This study searches among 11 films with (11-20) faces for one with an ionisation energy of 1.5 eV, to within 0.1 eV, calculating candidates one by one with PBE in VASP 6.6.1. The band gap of each candidate is already known from earlier calculations and is listed in the table below.

```
candidate         crystal structure              film  band gap (eV)
SiGe3(11-20)                   P3m1  12.0 Å, H-capped           0.89
Cs2PdC2(11-20)                P-3m1             5.8 Å           0.79
AlGaIn2P4(11-20)               P3m1             6.1 Å           1.19
CaAl2GaAs(11-20)               P3m1             4.2 Å           0.65
RbLuSe2(11-20)                 R-3m             4.2 Å           2.51
ZnCdSe2(11-20)                  R3m             6.3 Å           1.63
MgZnTe2(11-20)                 P3m1             8.9 Å           2.17
Ga5As2P3(11-20)                 R3m             7.9 Å           1.19
AlAs(11-20)                wurtzite             8.1 Å           1.74
VTlC2(11-20)                    R3m             7.0 Å           0.24
Li2WGeO6(11-20)                 R-3             7.6 Å           1.97
```

Earlier results for films with (11-20) faces show that those with a larger band gap mostly have a higher ionisation energy. This trend guides the choice of the next candidate. The search starts with RbLuSe2(11-20). Its calculated ionisation energy is 5.0 eV. To bring the value down toward the target, we move to a smaller band gap with Cs2PdC2(11-20), whose band gap is 0.79 eV. Its result is 1.5 eV. This crystal is therefore the one that was looked for, and the search ends here.